From a set of 8 crystals of space group P-1, a crystal with a band gap of 3.404 eV, allowing a deviation of 0.090 eV, is to be found. Each candidate is calculated individually in SIESTA 5.4.2 at the PBE level. The mean nearest-neighbour distance of each candidate, known from earlier calculations, is listed below.

```
candidate  mean nearest-neighbour distance (Å)
Y2TaNbO8                                  2.03
SiGe2SnO8                                 1.87
KMoS2                                     2.58
Zn2PHO5                                   1.54
Ta4S5O5                                   2.07
CaGe2O5                                   1.88
Hf2TiNbO8                                 2.03
TaW12Mo                                   2.75
```

Among crystals of space group P-1, earlier results show that the band gap is mostly smaller where the mean nearest-neighbour distance is larger. The candidates are chosen with this in mind.

The search starts with Y2TaNbO8, which gives 2.282 eV.

This result is below the target, so a crystal with a smaller mean nearest-neighbour distance is taken next: Zn2PHO5, whose mean nearest-neighbour distance is 1.54 Å. It gives 3.438 eV.

The target is thereby met within the tolerance, and this crystal is taken as the one looked for.